You want to know which of 12 crystals that contain lead comes to a mean nearest-neighbour distance of 2.88 Å, give or take 0.04 Å. I work through them one at a time with r2SCAN+rVV10 in the unnamed plane-wave code. I start from the known mean atomic mass of the candidates, listed here.

| candidate | structure | mean atomic mass (u) |
|---|---|---|
| Pb2Te5SeC | P3m1 | 127.0 |
| CaPbI4 | P2/m | 125.8 |
| YTaPb2O6 | Amm2 | 78.0 |
| CaTi2PbSO5 | Amm2 | 45.5 |
| SiPbAs2 | R3m | 96.3 |
| PbO2 | Pbcn | 79.7 |
| SiPbC2 | P3m1 | 64.8 |
| Si4Ge4Pb3C3 | R3m | 75.7 |
| HfPb3O8 | Immm | 77.3 |
| Pb6Te3SeS2 | Pmmm | 147.4 |
| Pb2SO | Pmc2_1 | 115.6 |
| PbTiO3 | Amm2 | 60.6 |

I let earlier results for crystals that contain lead guide the choice. In those, the mean nearest-neighbour distance is mostly larger where the mean atomic mass is higher.

1. PbO2 goes first, at 2.13 Å.
2. Too low, so I move to a higher mean atomic mass. Pb2Te5SeC has 127.0 u and comes out at 2.87 Å.

That is within the tolerance, so this is the crystal the search was for.